The aim was to identify, among 11 point defects in crystals that contain selenium, a crystal whose change in volume per atom is 1.2 % to within 0.1 %, with each candidate calculated in turn by PET-MAD-S 1.6 in UPET.

For each candidate, the table below gives the distance to the site's neighbours obtained in earlier calculations.

<table>
<tr><th>candidate</th><th>crystal structure</th><th>defect</th><th>mean distance to neighbours (Å)</th></tr>
<tr><td>InCuSeS</td><td>R3m</td><td>Sn-doped, cell of 28 atoms</td><td>2.692</td></tr>
<tr><td>Cu2SeO</td><td>P-4m2</td><td>25% H, −1.6% biaxial strain in the (001) plane</td><td>1.871</td></tr>
<tr><td>Zn5Te3Se2</td><td>R3m</td><td>Ga-doped, cell of 30 atoms</td><td>2.633</td></tr>
<tr><td>Pb3TeSe2</td><td>C2/m</td><td>Bi-doped, cell of 30 atoms</td><td>3.179</td></tr>
<tr><td>HfTiSe4</td><td>Pc</td><td>Sb-doped, cell of 24 atoms</td><td>2.774</td></tr>
<tr><td>OsSe2</td><td>Pa-3</td><td>S-doped, cell of 24 atoms</td><td>2.446</td></tr>
<tr><td>ZrHf3Se8</td><td>P-4m2</td><td>6.25% Cl</td><td>2.723</td></tr>
<tr><td>Bi2Se</td><td>I4_1/amd</td><td>P-doped, cell of 24 atoms</td><td>2.749</td></tr>
<tr><td>CdSe</td><td>zinc blende</td><td>Te-doped, cell of 32 atoms</td><td>2.796</td></tr>
<tr><td>Zn5Se2S3</td><td>R3m</td><td>6.67% Ga</td><td>2.369</td></tr>
<tr><td>Ge2SnTe2Se</td><td>Cm</td><td>In-doped, cell of 24 atoms</td><td>3.188</td></tr>
</table>

For point defects in crystals that contain selenium, earlier results indicate that the change in volume per atom is mostly larger where the distance to the site's neighbours is larger. We use this to guide the choice.

Calculated first, Sn-doped InCuSeS has a change in volume per atom of 0.6 %. With the result below the target, we turned to Te-doped CdSe, whose distance to the site's neighbours of 2.796 Å is larger, and found 1.3 %. This crystal is therefore the one that was looked for, and the search ends after two runs.